SnS2 (Fd-3m): finding the share of Sn replaced by Hf that gives the wanted volume per atom

We calculate the volume per atom of SnS2 (Fd-3m) with PET-MAD-S 1.6 in UPET at several values of the share of Sn replaced by Hf, and stop when it reaches 23.456 Å³ within 0.020 Å³. At present the workflow accepts just the settings 0, 25, 50, 75 and 100 %.

The first run, at 100 %, gives 23.136 Å³.

At the outermost setting the first run gives a value that is too low. The remaining candidates all lie on one side, and the next run, with 75 %, gives 23.287 Å³.

The last two runs define a straight line that meets the target at roughly 47 %. We take 50 %, the nearest available setting, and obtain 23.446 Å³.

The value is close enough to 23.456 Å³, so no further runs follow.